**Which biaxial strain in the (0001) plane gives the wanted mean nearest-neighbour distance for Li16TaNbP8O (R3)**

To find the biaxial strain in the (0001) plane that gives Li16TaNbP8O (R3) a mean nearest-neighbour distance of 2.3576 Å (within 0.0007 Å), I ran UPET with PET-OMat-S at several settings. We can only run it at 0, +0.5, +1 and +1.5 %.

The starting point was 0 %, which gave 2.3535 Å.
We are too low at this point. It is known that stretching a crystal usually moves its atoms apart. That points to +1 %, which gives 2.3625 Å.
A straight line through the last two runs reaches the target at about +0.46 %. The nearest available setting is +0.5 %. It gave 2.3579 Å.
This lies within the tolerance of the target. The search took three runs.